Finding the pressure that gives YInN2 (R-3m) the wanted band gap

The task is to find the pressure that brings the band gap of YInN2 (R-3m) to 2.55 eV, within 0.01 eV, using G0W0@PBE in VASP. For the structures, we used ones already relaxed with PBEsol, a separate method from the one used here. The runs available to us cover 0, 1.5, 3 and 4.5 GPa, and nothing in between.

Our first run is at 0 GPa, and it returns 2.33 eV.

Because the first run used an extreme setting and undershot, every remaining candidate lies on the same side. Next up is 3 GPa, and it comes out at 2.48 eV.

From a linear estimate based on the last two runs, the target should be near 4.4 GPa, so the next run is at 4.5 GPa, the nearest available, giving 2.55 eV.

Close enough to 2.55 eV, and the search ends after three runs.